Calculations with PBEsol, performed in GPAW with local orbitals, were used to establish at which thickness of a film with (11-20) faces the minimum direct gap of HgCdTe2 (P3m1) came to 0.916 eV within a tolerance of 0.060 eV. The crystal structures had been relaxed beforehand with r2SCAN. Only the settings 4.6, 6.9, 9.2 and 11.5 Å were accessible to the calculations.

A first calculation was carried out at 9.2 Å and gave 1.183 eV. Being too high, the result called for a second run, since one run alone did not indicate the direction. At 4.6 Å, the value was 2.078 eV. The change had been in the wrong direction, so a run at 11.5 Å, on the other side, followed and gave 0.945 eV. The value was within the tolerance, so the search concluded after three runs.